# Search for the share of Si replaced by Sn that gives SiO2 (rutile) the wanted density

Calculations with rigid-ion Morse (LAMMPS 22 Jul 2025) were used to establish which share of Si replaced by Sn brings the density of SiO2 (rutile) to 6.464 g/cm³, with a tolerance of 0.100 g/cm³. Runs are restricted to 0, 25, 50, 75 and 100 %.

The search begins at 100 %, where the result is 6.971 g/cm³.

The first run was made at one end of the available range, and its result was too high. Only settings on one side of it therefore remain, and the next run uses 75 %, which gives 6.410 g/cm³.

The result meets the target of 6.464 g/cm³ within the tolerance, which ends the search.